Calculations with PET-MAD-S 1.6+D3(BJ) in UPET, carried out for one candidate at a time, are used to find which of 9 crystals of space group P-4m2 that contain arsenic has a formation energy of -0.374 eV/atom within 0.004 eV/atom.

The table below lists the volume per atom of each candidate, taken from earlier calculations.

```
candidate  volume per atom (Å³)
In4SbAsP2                  28.1
Li2Zn2AsP                  15.9
GaInAs2                    25.2
GaIn5As6                   27.0
In2SbAs                    31.1
Ga2SbAs                    25.3
In2AsP                     26.7
GaIn2As2P                  25.2
Al2SbAs                    25.7
```

Among crystals of space group P-4m2 that contain arsenic, a larger volume per atom has in earlier results mostly gone together with a higher formation energy, and the selection follows this relation.

1. The first candidate is Li2Zn2AsP, with a formation energy of -0.666 eV/atom.
2. Since the result is too low, Al2SbAs is chosen next for its larger volume per atom (25.7 Å³). Its calculation yields -0.376 eV/atom.

This crystal thus meets the target of -0.374 eV/atom within the tolerance and ends the search after two runs.